Using PET-OMat-S in UPET, the biaxial strain in the (001) plane was adjusted from run to run to bring the mean nearest-neighbour distance of NaMnO2 (P-1) to 2.0583 Å, within 0.0020 Å. The available settings are limited to -3.6, -2.4, -1.2 and 0 %.

At 0 %, the starting point, the result is 2.0707 Å. The value so far is too high. Since stretching a crystal usually moves its atoms apart, the next run used -2.4 %, which gave 2.0532 Å. On a straight-line estimate the target falls at about -1.7 %, so the next run is at the nearest setting, -1.2 %. It gives 2.0619 Å. Between the neighbouring settings -2.4 % and -1.2 % the result passes through 2.0583 Å, but no available setting lands within the tolerance. The best is -1.2 %, which gave 2.0619 Å. By linear interpolation the target would be reached at about -1.7 %.

Each run mentioned above appears in the table that follows, listed in the order in which it was carried out.

```
strain (%)  mean nearest-neighbour distance (Å)
0                                        2.0707
-2.4                                     2.0532
-1.2                                     2.0619
```